Target volume per atom of HfNbNO3 (P2_1): scan over biaxial strain in the (001) plane

The task was to find the biaxial strain in the (001) plane at which the volume per atom of HfNbNO3 (P2_1) reached 10.789 Å³, within 0.010 Å³. This was answered with calculations using PBEsol in VASP. Calculations were possible only at -1.5, -1, -0.5 and 0 %, so the search was restricted to these settings.

A first run was made at 0 %. It gave 10.989 Å³. The result was too high, and it is known that stretching a crystal usually gives it more volume. The search therefore moved to -1 %, which gave 10.854 Å³.

A straight line through the last two runs reached the target at about -1.48 %. The nearest available setting was -1.5 %, which gave 10.789 Å³. The value fell within the tolerance around the target of 10.789 Å³, which ended the search.

The following table records every run, in the sequence in which it was done.

| strain (%) | volume per atom (Å³) |
|---|---|
| 0 | 10.989 |
| -1 | 10.854 |
| -1.5 | 10.789 |